Matching a target elastic constant C33 among crystals of space group R3m that contain arsenic

Here we search 12 crystals of space group R3m that contain arsenic for an elastic constant C33 of 100.82 GPa, to within 3.00 GPa. Each candidate is calculated in turn with MACE-MPA-0+D3(BJ), using MACE 0.3.16.

Here is the volume per atom for each candidate, taken from earlier calculations.

| candidate | volume per atom (Å³) |
|---|---|
| Ga2In3As3P2 | 25.30 |
| In2AsP | 27.23 |
| In5Sb2As3 | 31.13 |
| Al7Sb3As4 | 25.08 |
| AlGaIn3As5 | 26.25 |
| In3TlCdAs4Se | 29.08 |
| In5SbAs4 | 29.91 |
| Al2AsP | 21.35 |
| Ga2AsP | 21.50 |
| Ga4In3Sb4As3 | 28.68 |
| In5SbAs2P2 | 28.63 |
| SbAsTeSe2 | 25.79 |

Previous results for crystals of space group R3m that contain arsenic point to a simple pattern. Where the volume per atom is larger, the elastic constant C33 is mostly lower, and the search follows that.

1. We start with In3TlCdAs4Se. Its elastic constant C33 comes out at 88.38 GPa.
2. Below target. Next is In2AsP, chosen for its smaller volume per atom (27.23 Å³), and it gives 111.55 GPa.
3. The last two results, taken on a straight line, suggest a volume per atom of roughly 28.09 Å³. Nearest to that among the rest is In5SbAs2P2 (28.63 Å³), giving 99.02 GPa.

This crystal fits the target, and the search ends here.